At which strain along [010] under uniaxial stress does the effective hole mass of Mo4TeSe4S3 (Cm) come to 0.984 mₑ, within 0.006 mₑ? Calculations with r2SCAN+D3(BJ) in VASP answer this. At present, the runs are limited to -1.6, -0.8, 0, +0.8 and +1.6 %.

The first run, at +0.8 %, gives 0.965 mₑ.

At this point the value is too low. To find out which way to go, a run at 0 % is added, and it gives 0.996 mₑ.

The search ends without a match. Results for the neighbouring settings 0 % and +0.8 % enclose the target of 0.984 mₑ, yet both fall outside the tolerance. Of the two, 0 % comes closest, at 0.996 mₑ. Linear interpolation places the target at about +0.31 %.